Our question: which of 12 crystals that contain palladium has a band gap of 0.94 eV, within 0.10 eV? We calculate the band gap for one candidate at a time, with GLLB-SC in GPAW 26.7.0. A note on structures. These were relaxed with PBEsol before the calculations here. The table below lists the mean atomic mass of each candidate. These values are already known.

| candidate | mean atomic mass (u) |
|---|---|
| Na2PdC2 (P-3m1) | 35.3 |
| ScPdSb (half-Heusler) | 91.0 |
| CdPdF6 (R-3) | 41.6 |
| PdPtSe4 (P2_1/c) | 102.9 |
| Ti4PdPt3Ge4 (P-43m) | 97.8 |
| TiPdSi (half-Heusler) | 60.8 |
| Cs2PdC2 (P-3m1) | 79.3 |
| ZrPdSn (half-Heusler) | 105.5 |
| HfPdSn (half-Heusler) | 134.5 |
| CaPdF6 (R-3) | 32.6 |
| Rb2PdC2 (P-3m1) | 60.3 |
| TiPdSn (half-Heusler) | 91.0 |

Among crystals that contain palladium, a higher mean atomic mass mostly goes with a smaller band gap. This guides our choice.

Our first calculation is for Na2PdC2. It gives 2.26 eV.

Above the target, so the next candidate should have a higher mean atomic mass. TiPdSi, at 60.8 u, gives 0.99 eV.

We have found the crystal we were looking for. The search is over.